For AlInAs2 (P-4m2), the volume per atom should reach 26.27 Å³, within 0.04 Å³. The task is to find the biaxial strain in the (001) plane at which this happens. Each run is a SevenNet-l3i5 calculation in SevenNet. The calculations can only be done at -1, 0, +1 and +2 %.

A first run is made at 0 %. It gives 26.54 Å³. So far the result is too high. Since stretching a crystal usually gives it more volume, the next setting should be -1 %. The run with -1 % gives 26.29 Å³. This value is close enough to 26.27 Å³. No further runs are needed.